Finding the biaxial strain in the (0001) plane that gives Al7Ni (P-6m2) a set density

At which biaxial strain in the (0001) plane does Al7Ni (P-6m2) reach a density of 3.336 g/cm³, within 0.005 g/cm³? PBEsol calculations in Quantum ESPRESSO 7.5 answer this. Runs are possible only at 0, +0.75, +1.5 and +2.25 %.

A first run at +1.5 % yields 3.305 g/cm³. So far the value is too low, and stretching a crystal usually lowers its density. This points to 0 %, giving 3.371 g/cm³. The last two runs, joined by a straight line, point to about +0.80 %. At +0.75 %, the closest available, the result is 3.334 g/cm³. The target of 3.336 g/cm³ is met within the tolerance, and the search stops here.